CaCoAgAs2 (I-4m2): finding the biaxial strain in the (001) plane that gives a chosen volume per atom

Using SevenNet-l3i5 in SevenNet 0.13.0, I searched for the biaxial strain in the (001) plane that brings the volume per atom of CaCoAgAs2 (I-4m2) to 19.051 Å³, within 0.010 Å³. The settings are limited to -1.5, -1, -0.5 and 0 %, so any run has to use one of them.

The search began at -1.5 %, with a result of 18.886 Å³.

At this point the result was too low. It is known that stretching a crystal usually gives it more volume, and that told me which side to search on. The next setting was -1 %, with a result of 18.966 Å³.

A linear estimate from the last two runs points to about -0.47 %. I used -0.5 %, the closest available setting, and it gave 19.047 Å³.

Since this lies within the tolerance, no further runs were needed. The search took three runs in total.

The runs described above appear in the table below, earliest first.

```
strain (%),volume per atom (Å³)
-1.5,18.886
-1,18.966
-0.5,19.047
```